We seek, among 11 crystals of four elements, a crystal with a transverse speed of sound of 2.40 km/s to within 0.02 km/s. Each candidate is calculated in turn with EAM, using LAMMPS 22 Jul 2025. Each candidate's mean atomic mass is known beforehand, as the following table shows.

```
candidate           mean atomic mass (u)
CoNiCuPd (Pmm2)                     71.9
NiCu7Ag2Pt2 (Pmmm)                  92.5
FeCo2Ni4Au (Pmm2)                   75.7
CoNi4Pd2Pt (P4mm)                   87.7
FeCo2Ni4Pd (P-4m2)                  64.4
Co3Pd3PtW (P-4m2)                  109.4
Fe2Co3Ni6Pt (Pm)                    69.6
CoNiPdPt (Pmmm)                    104.8
Fe8Co4NiPd3 (Pmm2)                  66.3
Fe2Ni3Pd2Pt (Pmm2)                  87.0
Fe4CoNi4Pt (Pm)                     71.2
```

Earlier results for crystals of four elements show that those with a higher mean atomic mass mostly have a lower transverse speed of sound. This guides the choice among the candidates. The first candidate is CoNiCuPd, whose transverse speed of sound comes out as 2.21 km/s. Since the result falls short of the target, we turn to a lower mean atomic mass and take FeCo2Ni4Pd, with 64.4 u, which gives 2.59 km/s. On a linear estimate from the last two results, the target corresponds to a mean atomic mass of roughly 68.2 u. The closest remaining candidate is Fe2Co3Ni6Pt, at 69.6 u, which yields 2.52 km/s. Since the result exceeds the target, we turn to a higher mean atomic mass and take Fe4CoNi4Pt, with 71.2 u, which gives 2.26 km/s. Taken together, the results so far and the rule that guided the search place the wanted crystal at a mean atomic mass between 69.6 u and 71.2 u. None of the candidates not yet computed falls within that interval, so the search ends here without a match. The closest result was that of Fe2Co3Ni6Pt, at 2.52 km/s.